The task is to find which of 11 crystals that contain lead has a bulk modulus of 48 GPa, within 5 GPa. The bulk modulus is calculated for one candidate at a time with PET-OMat-S in UPET.

For each candidate, the volume per atom is available from earlier work and is summarised here.

| candidate | structure | volume per atom (Å³) |
|---|---|---|
| GaSn2Pb2 | P2/c | 28.58 |
| Si5SnPbC5 | P3 | 13.60 |
| Pt3Pb | Cu3Au type | 17.58 |
| GaPb2SbO6 | P4/mmm | 13.04 |
| Si3PbC4 | P3m1 | 12.33 |
| FePb2TeSe2 | P3m1 | 26.94 |
| GdYPt2Pb2 | R3m | 25.92 |
| Sc3PbB | Pm-3m | 20.55 |
| Mg7PbTe2Se6 | Amm2 | 30.25 |
| Ni3Pb2 | R-3m | 17.06 |
| GePb6C5 | Cm | 21.21 |

Among crystals that contain lead, a larger volume per atom has in earlier results mostly gone with a lower bulk modulus, and the selection is made accordingly.

1. First, Mg7PbTe2Se6 was calculated, giving 39 GPa.
2. Too low. Following the rule of thumb, GaSn2Pb2 was chosen next for its smaller volume per atom of 28.58 Å³, and it gave 42 GPa.
3. Drawing a straight line through the previous two results pointed to a volume per atom of about 25.24 Å³. Among those left, GdYPt2Pb2 (25.92 Å³) was closest. Its result was 79 GPa.
4. A linear estimate from the last two results placed the target at a volume per atom of about 28.15 Å³. The nearest candidate left was FePb2TeSe2 (26.94 Å³), which gave 48 GPa.

The result matches the target of 48 GPa, so this is the crystal that was looked for. The search took four runs.